We search 16 crystals of space group P1 for one with a formation energy of -2.1749 eV/atom. A deviation of up to 0.1000 eV/atom is accepted. Each candidate is calculated in turn with PBEsol in GPAW.

For each candidate, earlier calculations provide the mean nearest-neighbour distance. The table collects these values.

<table>
<tr><th>candidate</th><th>mean nearest-neighbour distance (Å)</th></tr>
<tr><td>Ta4Nb2CN2</td><td>2.151</td></tr>
<tr><td>Ta3VO10</td><td>1.844</td></tr>
<tr><td>SiO2</td><td>1.631</td></tr>
<tr><td>GeSnSb2Te5</td><td>2.920</td></tr>
<tr><td>Ge6TeSe2S3</td><td>2.563</td></tr>
<tr><td>CsK3Se5S</td><td>2.733</td></tr>
<tr><td>Na8TiSiO8</td><td>1.997</td></tr>
<tr><td>AlGa2In2As5</td><td>2.495</td></tr>
<tr><td>AlGaIn2S6</td><td>2.286</td></tr>
<tr><td>Ge5Te2Se2S</td><td>2.626</td></tr>
<tr><td>SiGe2CN4O2</td><td>1.585</td></tr>
<tr><td>TiGe3N4O2</td><td>1.809</td></tr>
<tr><td>Be2SiGeAs2P2</td><td>2.216</td></tr>
<tr><td>Na6AsPSe4S4</td><td>2.449</td></tr>
<tr><td>Si3GeO8</td><td>1.644</td></tr>
<tr><td>Ga2In6Te6SeS</td><td>2.875</td></tr>
</table>

Within crystals of space group P1, crystals with a larger mean nearest-neighbour distance mostly show a higher formation energy. This comes from earlier results. It guides which candidate we try.

The first crystal tried is Ta3VO10. The result is -2.6804 eV/atom.

This is below the target. A larger mean nearest-neighbour distance should help. Na8TiSiO8 has a mean nearest-neighbour distance of 1.997 Å, and its result is -2.1082 eV/atom.

This crystal meets the target within the tolerance. No further candidates are needed.